We want to find the biaxial strain in the (001) plane at which CsAgO (I4/mmm) has an in-plane stress of 0.39 GPa, give or take 0.08 GPa. To do so, we run calculations with PBE in the unnamed code. Only the following settings can be computed: -2, -1, +1 and +2 %.

A first calculation at +2 % yields 0.70 GPa. The value so far is too high. Since more stretching needs more tensile stress, the next setting to try is −1 %, on the side this points to. It gives −0.43 GPa. A straight line through the last two runs reaches the target at about +1.2 %. The nearest available setting is +1 %, which gives 0.38 GPa. That result lies within the tolerance, and the search ends here, after three runs.